The question was which of 16 crystals that contain germanium comes to a Debye temperature of 402.9 K, within 10.0 K. I calculated the Debye temperature one candidate at a time with SevenNet-0 in SevenNet 0.13.0. Below is a table of the candidates with their mean atomic mass, known in advance.

| candidate | structure | mean atomic mass (u) |
|---|---|---|
| CdSi2GeO7 | C2 | 32.1 |
| Si2GeSnO8 | Pmmm | 31.3 |
| BaGe2PbO6 | P4/mmm | 58.6 |
| Ti3Co3Si2Ge | P-6 | 49.9 |
| HfTaSi2Ge2 | C2 | 93.5 |
| Mg2SiGeO6 | Cc | 24.5 |
| ZrSi2GeN4O2 | P1 | 30.8 |
| HfSiGeSnO8 | I-4m2 | 43.8 |
| TaSi5Ge3C3 | Cm | 47.9 |
| Ni3IrSi3Ge | Pm | 65.6 |
| TiNiGe | half-Heusler | 59.7 |
| MnNi2Pd3Ge3 | Amm2 | 78.8 |
| ZrHfGe2O6 | R3m | 51.1 |
| KGeI2Br | P4/mmm | 89.1 |
| Ge2SeS | R-3m | 64.1 |
| ZrHfTiGeO8 | I-4 | 43.2 |

Since earlier results for crystals that contain germanium show that a higher mean atomic mass mostly comes with a lower Debye temperature, I let this guide the choice.

1. The first candidate was ZrHfGe2O6, with a Debye temperature of 346.4 K.
2. Since the result was below the target, I moved to ZrHfTiGeO8, with a lower mean atomic mass of 43.2 u, and got 431.3 K.
3. A straight line through the last two results puts the target at a mean atomic mass of about 45.8 u. Of the crystals left, HfSiGeSnO8 comes nearest, at 43.8 u, and it gave 535.3 K.
4. The rule of thumb failed for HfSiGeSnO8, whose result lay further from the target, so the mean atomic mass alone does not settle it. The search continued from that point. To bring the value down, the next candidate needed a higher mean atomic mass, so I took Ti3Co3Si2Ge (49.9 u), which gave 405.4 K.

That makes this crystal the one being looked for, and the search stops here.